We want to find the biaxial strain in the (0001) plane at which the volume per atom of SnS2 (CdI2 type) reaches 22.98 Å³, within 0.03 Å³. To answer this, we run PBE+D3(BJ) calculations in VASP. Keep in mind that runs are possible at 0, +1, +2 and +3 % and at no other settings.

A first run at 0 % gives a value of 22.52 Å³.

The result is too low. Physics helps with the next choice here: stretching a crystal usually gives it more volume. Following this, we move to +2 %, which gives 22.98 Å³. With this, the target of 22.98 Å³ is met within the tolerance, and we stop.